We look for the biaxial strain in the (001) plane at which AlAg2BS4 (I-4) has a minimum direct gap of 2.00 eV, within 0.01 eV. The runs use LDA in GPAW 26.7.0. The structures used here are those relaxed with r2SCAN. Admissible settings: -1.5, -0.75, 0, +0.75 and +1.5 %. No intermediate values can be computed.

A first calculation at 0 % returns 2.02 eV. The value is too high, and the direction is not yet known. A second run at +1.5 % gives 1.97 eV. Fitting a straight line to the last two runs gives roughly +0.60 %. The closest setting is +0.75 %, where the value is 1.99 eV. The tolerance is met, so no further run is needed.

The runs described above are listed below in the order in which they were made.

\begin{tabular}{lr}
\hline
strain (\%) & minimum direct gap (eV) \\
\hline
0 & 2.02 \\
1.5 & 1.97 \\
0.75 & 1.99 \\
\hline
\end{tabular}